Controlling the band gap of CaF2 (fluorite) by biaxial strain in the (001) plane

At what biaxial strain in the (001) plane does the band gap of CaF2 (fluorite) reach 7.047 eV within 0.010 eV? Runs with PBE in GPAW settle this. Calculations are available only at -1, -0.5, 0, +0.5 and +1 %, so the answer must be chosen from these settings.

The search begins at -0.5 % with a value of 7.143 eV. The value is too high so far, and the direction of change is not yet known, so -1 % is tried next. The result is 7.168 eV. A straight line through the last two runs reaches the target near +1.42 %. The nearest available setting, +1 %, gives 6.971 eV. A linear estimate places the target at about +0.23 %. At 0 %, the nearest available setting, the result is 7.115 eV. A linear estimate from the last two results puts the target at about +0.47 %, so the run is made at +0.5 %, the closest setting available, and gives 7.044 eV. The target of 7.047 eV is thereby reached within the tolerance, after five runs in total.